Selecting from crystals that contain arsenic by bulk modulus

Among 14 crystals that contain arsenic, one with a bulk modulus of 73.9 GPa within 2.0 GPa is sought. PET-MAD-S 1.6 calculations in UPET, one candidate at a time. Earlier calculations give the mean nearest-neighbour distance of each candidate:

```
candidate     structure  mean nearest-neighbour distance (Å)
CaCuAs            P-62m                               2.7390
Ga10SbAs2P7          Pm                               2.3794
Al8Bi4AsP3          R3m                               2.4893
Ga4In2Sb4AsP       P3m1                               2.5617
GaIn4As3P2         Imm2                               2.5534
Na2Mg2SbAs         Pccm                               2.8626
ZnCdAsI             R3m                               2.5291
Al4SbAs3           Amm2                               2.4909
AlGa2As3           P3m1                               2.4542
GaAuAsP              Pm                               2.3769
La4SbAs3          Pm-3m                               3.1308
GaIn5As3P3           Cm                               2.5247
Ga2In4Sb3As3         Cm                               2.6138
Al4AsP3              Cm                               2.3798
```

Earlier results for crystals that contain arsenic show that a larger mean nearest-neighbour distance mostly goes with a lower bulk modulus. This guides the choice of candidates. First candidate: GaIn4As3P2, 60.2 GPa. Below the target, so a smaller mean nearest-neighbour distance is tried next. GaAuAsP, at 2.3769 Å, gives 73.6 GPa. Close enough to 73.9 GPa, so this is the crystal sought.